The question is which pressure gives YAl2InN4 (Pmmm) a minimum direct gap of 1.20 eV, with a tolerance of 0.01 eV. Runs with PBEsol in VASP settle it. We can run the calculation only at 0, 2.5, 5 and 7.5 GPa.

The search opens with a run at 7.5 GPa. It yields 1.47 eV. An extreme setting starts the search, and its result exceeds the target. This leaves candidates on one side only. Among them, 2.5 GPa comes next and gives 1.30 eV.

A straight line through the last two runs reaches the target at about -0.4 GPa. The nearest available setting is 0 GPa, and it gives 1.21 eV. With this value inside the tolerance, the search stops. It takes three runs in all.